Finding the shear strain between [001] and [110] at which SrTiO3 (cubic perovskite) reaches a target minimum direct gap

The task is to find the shear strain between [001] and [110] at which SrTiO3 (cubic perovskite) has a minimum direct gap of 3.477 eV, to within 0.010 eV. Calculations with HSE06, performed in VASP 6.6.1, provide the answer. Each run must use one of the following settings: 0, +1.5, +3 and +4.5 %.

A first calculation is made at +1.5 %. The result is 3.634 eV. This is too high. Since a single run does not show in which direction to proceed, a second run is made at +3 %. It gives 3.558 eV. According to a straight line through the last two points, the target lies at roughly +4.6 %. At +4.5 %, the nearest available setting, the value is 3.477 eV. With this value the target of 3.477 eV is met within the tolerance, and the search is finished.